The question here is at which share of Te replaced by S the maximum zone-centre vibration frequency of CdTe (zinc blende) reaches 133.5 cm⁻¹, within 7.0 cm⁻¹. It is answered with PBE calculations in Quantum ESPRESSO. For this question the available runs cover 0, 25, 50, 75 and 100 % only.

The first run, at 50 %, gives 234.0 cm⁻¹. This is too high, and since a single run does not show which way to go, a second one is made at 100 %, giving 270.8 cm⁻¹.

Moving in that direction took the value further from the target, so the next run is made at 25 %, in the opposite direction, and gives 219.8 cm⁻¹. That moved toward the target without reaching it. Going further, to 0 %, gives 134.4 cm⁻¹. This meets the target of 133.5 cm⁻¹ within the tolerance, and the search is complete.

Below, the same runs are set out one per row, following the order in which they were made.

```
share replaced (%)  max. vibration at Γ (cm⁻¹)
50                                       234.0
100                                      270.8
25                                       219.8
0                                        134.4
```